**Si (C2/m) and share of Si replaced by Al: a step-by-step search for a wanted lattice parameter a**

In this example we want to find the share of Si replaced by Al at which the lattice parameter a of Si (C2/m) comes to 13.877 Å, within 0.004 Å. We answer this with calculations using PBEsol in the unnamed code. Only 0, 2.08, 3.12 and 6.25 % are available as settings for the runs, and any answer must be chosen from among them.

At 3.12 %, the starting point of the search, the result is 13.857 Å. So far the result is too low. With only one point we do not know which way the setting should move, so a second run at 6.25 % follows, giving 13.876 Å. That result is close enough to the target, 13.877 Å, and the search ends after two runs.